# Finding the thickness of a hydrogen-capped film with (10-10) faces that gives SnC (wurtzite) a prescribed minimum direct gap

For SnC (wurtzite), the minimum direct gap depends on the thickness of a hydrogen-capped film with (10-10) faces. The aim is to find the setting that gives 3.31 eV within a tolerance of 0.04 eV, and HSE06 calculations in VASP 6.6.1 are used for this. The calculations were performed on structures previously relaxed with PBEsol. Only a limited set of settings is available for the calculations, namely 6.1, 9.2, 12.3 and 15.4 Å.

First, the calculation is carried out at 9.2 Å. The result is 2.89 eV. The value falls short of the target, but one run does not show which way to go. A further run at 6.1 Å is made, and 3.33 eV is obtained. The result agrees with the target within the tolerance, so the search is stopped after two runs.